# Finding the strain along [1-100] under uniaxial stress at which TiW3C2N2 (P3m1) reaches the wanted volume per atom

For TiW3C2N2 (P3m1), the aim is to find the strain along [1-100] under uniaxial stress at which the volume per atom becomes 10.046 Å³, within 0.006 Å³. This was done with PBEsol, using Quantum ESPRESSO. I should say that runs are possible at -0.8, 0, +0.8 and +1.6 % and at nothing in between.

The first run, at 0 %, gave 10.088 Å³. Up to now the value is too high. It is known that stretching a crystal usually gives it more volume. Following that, the search moves on to −0.8 %, where the result is 10.047 Å³. This result is close enough to 10.046 Å³, so no further runs are needed. The search took two runs in total.